## Sifting through crystals that contain zinc in pursuit of a given maximum zone-centre phonon frequency without LO shift

Among 13 crystals that contain zinc, is there one whose maximum zone-centre phonon frequency without LO shift comes to 292.3 cm⁻¹, within 20.0 cm⁻¹? The maximum zone-centre phonon frequency without LO shift of each candidate is worked out in turn, using SevenNet-0 in SevenNet 0.13.0. The bulk modulus of every candidate is known from earlier calculations and is listed here.

| candidate | structure | bulk modulus (GPa) |
|---|---|---|
| ZnCdO2 | P3m1 | 106.58 |
| Zn6Te5Se | C2/m | 54.14 |
| Zn2Hg2Te3Se | Pmm2 | 40.59 |
| Zn4Te2SeS | Pm | 49.16 |
| Zn2Al5 | C2/m | 68.20 |
| NaZn2TlF6 | Pmm2 | 63.61 |
| Zn3Hg2Se5 | Imm2 | 49.11 |
| YZnGaO4 | R3m | 147.81 |
| ScZnGaC2 | P-4m2 | 139.12 |
| Ba2ZnB6O12 | R-3 | 57.31 |
| Ti2ZnNiO6 | R3 | 156.55 |
| Zn3Cu2O5 | R3m | 126.84 |
| Ca2ZnCdO4 | P4/mmm | 114.69 |

The choice is guided by what earlier results show for crystals that contain zinc: those with a higher bulk modulus mostly also have a higher maximum zone-centre phonon frequency without LO shift.

1. Beginning with YZnGaO4, we obtain a maximum zone-centre phonon frequency without LO shift of 634.7 cm⁻¹.
2. To bring the value down, the next choice has a lower bulk modulus: ZnCdO2, at 106.58 GPa, giving 505.3 cm⁻¹.
3. The last result is too high. Going to a lower bulk modulus means Zn2Al5, with 68.20 GPa, and its result is 242.8 cm⁻¹.

So the search stops short. Taken together with the rule that has guided it, the results so far place the wanted bulk modulus between 68.20 GPa and 106.58 GPa, and not one of the candidates left to try lies there. Of everything calculated, Zn2Al5 came nearest, with 242.8 cm⁻¹.